Calculations with PBE in Quantum ESPRESSO 7.5 were made to find at which strain along [11-20] under uniaxial stress the mean nearest-neighbour distance of Ca2Hg3Ge (R-3m) would come to 3.112 Å, with a tolerance of 0.002 Å. No settings other than 0, +1, +2 and +3 % could be used for the runs.

The first run, at 0 %, gave 3.131 Å.

The first run used the extreme setting at one end of the available range, and its value was already too high. Only settings on one side of it could therefore bring the value down, and the next run used +1 %, which gave 3.117 Å.

The value had moved the right way but not far enough. The next run was made further along, at +2 %, and gave 3.105 Å.

The results for +1 % and +2 %, two neighbouring settings, bracketed the target of 3.112 Å without either lying within the tolerance, so no setting was found. The closest result, 3.117 Å, came from +1 %. A linear estimate put the crossing at about +1.4 %.